The task: find the strain along [001] under uniaxial stress at which Cu5Au3Sn8 (Pm) has a density of 9.626 g/cm³, give or take 0.007 g/cm³. Calculations with PBEsol, run in the unnamed plane-wave code, will answer it. Before you choose, check which settings are available. The calculations exist only for 0, +1, +2 and +3 %.

To begin, a run at 0 % yields 9.714 g/cm³. So far the value is too high. Since stretching a crystal usually lowers its density, the next setting should lie on the side this points to, so we try +2 %. It gives 9.621 g/cm³.

Since this lies within the tolerance, no further runs are needed. To hit 9.626 g/cm³ exactly, interpolation between the runs points to a setting of about +1.89 %.